Setting pressure to reach a chosen volume per atom in Mn3Al6CoCu2 (P4/mmm)

At which pressure does the volume per atom of Mn3Al6CoCu2 (P4/mmm) reach 11.5 Å³, within 0.1 Å³? This is determined here through SevenNet-0 calculations in SevenNet. Calculations are available only at the following settings: 0, 5, 10 and 20 GPa.

The search begins at 10 GPa, which gives 12.0 Å³. At this stage the result is too high. It is known that pressure lowers the volume per atom. The search therefore moves to 20 GPa, where the value is 11.5 Å³. This lies within the tolerance, and the search ends here.